### Ti2CN (P4/mmm): finding the right biaxial strain in the (001) plane for a target volume per atom

Take Ti2CN (P4/mmm). Which biaxial strain in the (001) plane gives it a volume per atom of 9.75 Å³, to within 0.02 Å³? We'll find out by running GFN1-xTB in tblite 0.8.0. We can't pick any setting we like. We can run at 0, +1, +2 and +3 %, and only there.

Start with +3 %. It comes out at 9.87 Å³.

Right now we are too high. Here is the physics: stretching a crystal usually gives it more volume. That points to +2 %. The result is 9.75 Å³. That is close enough to 9.75 Å³. The search is done after two runs.